Calculations with optB88-vdW, run in SIESTA, can tell us at which strain along [11-20] under uniaxial stress the transverse strain of Li (hcp) comes to 0.745 %, within a tolerance of 0.080 %. It helps to keep in mind that the calculations cover just -2, -1, +1 and +2 %, and nothing beyond these settings.

The first run, at -1 %, gives 0.359 %. It is known that a crystal that is stretched in one direction usually shrinks across it. Because the result obtained so far is too low, the next run uses -2 %, and it yields 0.702 %. That result lies within the tolerance, and the search ends here, after two runs.